Which of 10 films with (110) faces that contain oxygen has a band gap of 3.8 eV, within 0.1 eV? The band gap is calculated for one candidate at a time with PBEsol in the unnamed code. The following table gives the mean nearest-neighbour distance of the candidates, taken from earlier calculations.

```
candidate       crystal structure                     film  mean nearest-neighbour distance (Å)
K2O(110)             antifluorite                    4.5 Å                               2.5351
Mg3CoO4(110)                    –  12 Å, Co at the surface                               2.0556
Li2VO2F(110)                 C2/m                    7.9 Å                               1.9091
Sc2Si2O7(110)                C2/m                    5.1 Å                               1.7061
GeO2(110)                  rutile                    6.3 Å                               1.8238
In2Ge2O7(110)                C2/m                   15.7 Å                               1.8268
Eu3Y2O5(110)                    –    9 Å, Y at the surface                               2.3470
ZrTi2N2O(110)                I4mm                   10.9 Å                               2.0908
LaBiTe2O(110)              P4/nmm                    8.5 Å                               2.6298
Zn2CuGeO4(110)                  –   8 Å, Ge at the surface                               1.8943
```

To decide which candidate to try, we use what is known about films with (110) faces that contain oxygen. Earlier results show that those with a larger mean nearest-neighbour distance mostly have a smaller band gap.

Candidate 1 is In2Ge2O7(110), with a calculated band gap of 1.7 eV. To raise the result, we choose a smaller mean nearest-neighbour distance. The candidate Sc2Si2O7(110) (1.7061 Å) gives 3.7 eV. This matches the target of 3.8 eV within the tolerance, so this crystal is the one we are looking for.